Which of the 14 crystals that contain germanium reaches a minimum direct gap of 4.3 eV, within 0.2 eV, follows from calculations with LDA in Quantum ESPRESSO, run for one candidate at a time. The geometries rest on a prior relaxation with r2SCAN, a different method from the one used for the values. For every candidate, the mean atomic mass is already known and appears in the table.

```
candidate	mean atomic mass (u)
Hf3Ge3N8 (P-6)	61.8
In2Ge2O7 (C2/m)	44.3
ZrGeO4 (I4_1/a)	38.0
SiGeSn2O8 (I-4)	38.8
HfGe2N4 (Pm)	54.3
SrGe2O5 (P-1)	39.1
LiGeBO4 (I-4)	22.1
Hf2SiGeO8 (I-4)	48.8
Cs3AuGe4 (Pmmn)	110.8
Ge2SnTe2Se (Cm)	99.7
Ge2SnN4 (Pm)	45.7
Si5GeN8 (Pm)	23.2
Ge3Sn3N8 (P-6)	49.0
Ti2SiGeO8 (I-4m2)	27.0
```

The search relies on a trend from earlier results for crystals that contain germanium: where the mean atomic mass is higher, the minimum direct gap is mostly smaller. SiGeSn2O8 comes first and gives 1.7 eV. The result falls short of the target. The search moves to a lower mean atomic mass and takes LiGeBO4 (22.1 u), which gives 5.1 eV. By a linear estimate, the target corresponds to a mean atomic mass of about 26.0 u. Of the candidates left, Ti2SiGeO8 with 27.0 u comes closest and returns 2.7 eV. Too low. A candidate with a lower mean atomic mass follows, namely Si5GeN8 at 23.2 u, and yields 4.2 eV. With this match, the search concludes after four runs.